The aim is to find, among 13 crystals of space group Pmmn, a crystal whose shear modulus is 158.0 GPa within 5.0 GPa. We calculate one candidate after another, using PET-OMat-S in UPET. Earlier calculations provide the formation energy of every candidate. We collect them in the following table.

| candidate | formation energy (eV/atom) |
|---|---|
| HfVNi4 | −0.32 |
| ScZrN2 | −1.93 |
| ZrTiC2 | −0.83 |
| Mn3Fe3Ge2 | −0.11 |
| Cu3Ag | 0.08 |
| ZrHfNbCN2 | −1.31 |
| Ag2PdSn | −0.20 |
| Sc4GaInN6 | −1.23 |
| Cu3Bi | 0.14 |
| HfNbN2 | −1.43 |
| ZrVN2 | −1.35 |
| NiCu2Sn | −0.06 |
| WSiGe | −0.11 |

Among crystals of space group Pmmn, a higher formation energy has mostly gone together with a lower shear modulus in earlier results. This helps us decide which candidate to try.

1. Our first choice is Ag2PdSn. Its shear modulus is 20.9 GPa.
2. Too low, so we move to a lower formation energy and try HfNbN2 (−1.43 eV/atom). Its result is 156.6 GPa.

The value agrees with the target within the tolerance, and the search is complete after two runs.